Data for films with (0001) faces that contain oxygen: locating a given electron affinity

Which of 12 films with (0001) faces that contain oxygen has an electron affinity of 2.506 eV, within 0.200 eV? To answer this, the electron affinity is calculated for one candidate at a time with r2SCAN in VASP 6.6.1. The structures used had previously been relaxed with PBE.

For each candidate, the band gap is already known from previous calculations and is tabulated below.

<table>
<tr><th>candidate</th><th>crystal structure</th><th>film</th><th>band gap (eV)</th></tr>
<tr><td>GeO2(0001)</td><td>P3_221</td><td>7.7 Å</td><td>3.1</td></tr>
<tr><td>Y2O3(0001)</td><td>R-3c</td><td>5.1 Å</td><td>2.6</td></tr>
<tr><td>Lu2O3(0001)</td><td>P-3m1</td><td>11.5 Å</td><td>4.5</td></tr>
<tr><td>Si2SeO3(0001)</td><td>–</td><td>7 Å, Se at the surface</td><td>2.8</td></tr>
<tr><td>In2O3(0001)</td><td>R-3c</td><td>9.8 Å</td><td>1.8</td></tr>
<tr><td>MgSiO3(0001)</td><td>R-3</td><td>9.2 Å</td><td>4.7</td></tr>
<tr><td>MgO(0001)</td><td>P6_3/mmc</td><td>8.5 Å</td><td>3.9</td></tr>
<tr><td>Si2SO3(0001)</td><td>–</td><td>7 Å, S at the surface</td><td>3.3</td></tr>
<tr><td>Al2O3(0001)</td><td>R-3c</td><td>8.7 Å</td><td>5.5</td></tr>
<tr><td>Rh2O3(0001)</td><td>R-3c</td><td>9.3 Å</td><td>0.7</td></tr>
<tr><td>AlGaO3(0001)</td><td>R-3</td><td>17.9 Å</td><td>4.2</td></tr>
<tr><td>SiO2(0001)</td><td>P3_221</td><td>14.7 Å</td><td>4.2</td></tr>
</table>

Among films with (0001) faces that contain oxygen, a larger band gap has mostly gone with a smaller electron affinity in earlier results, and the choice of candidates is guided by this.

1. First, Al2O3(0001) is calculated, giving an electron affinity of 1.395 eV.
2. Too low, so the search moves to a smaller band gap. MgSiO3(0001), at 4.7 eV, yields 0.678 eV.
3. With MgSiO3(0001) the result moves the wrong way, so the band gap is only a rough guide. The search continues from here. Since the result falls short of the target, GeO2(0001) is chosen next for its smaller band gap of 3.1 eV. Its value is 5.505 eV.
4. Since the result exceeds the target, Lu2O3(0001) is chosen next for its larger band gap of 4.5 eV. Its value is 2.436 eV.

This is the crystal sought, as its value is close enough to 2.506 eV.